# TaN (WC type): share of N replaced by C required for a given density

The share of N replaced by C is sought at which the density of TaN (WC type) comes to 14.72 g/cm³, within 0.09 g/cm³. The density is calculated with MACE-MPA-0 in MACE. Given: calculations can be carried out at 0, 33.3, 66.7 and 100 % and at no intermediate or further setting.

The first run is at 66.7 % and gives 14.07 g/cm³.
Since the value is too low and one run cannot show the direction, the next run is at 33.3 %. It gives 14.46 g/cm³.
By a straight line through the last two points, the target lies at about 11 %. Next run at 0 %, the nearest possible setting, gives 14.91 g/cm³.
No setting meets the target. The neighbouring settings 0 % and 33.3 % give results on either side of 14.72 g/cm³, but neither lies within the tolerance. The closer is 0 %, with 14.91 g/cm³. Linear interpolation between the two results reaches the target at about 14 %.